Here I looked for the thickness of a film with (100) faces that gives HfO2 (Pca2_1) an electron affinity of 2.868 eV, allowing a deviation of 0.010 eV. All runs used PBE in the unnamed code. Since the calculations can only be done at 5.3, 7.9, 10.6 and 13.2 Å, the question really comes down to which of these settings gets closest.

I started at 5.3 Å, which gives 3.110 eV.
Starting at an extreme setting has a useful consequence here: the value was too high, so every remaining candidate lies on the same side. The next run used 10.6 Å and returned 2.873 eV.
That is close enough to 2.868 eV, so no further runs were needed.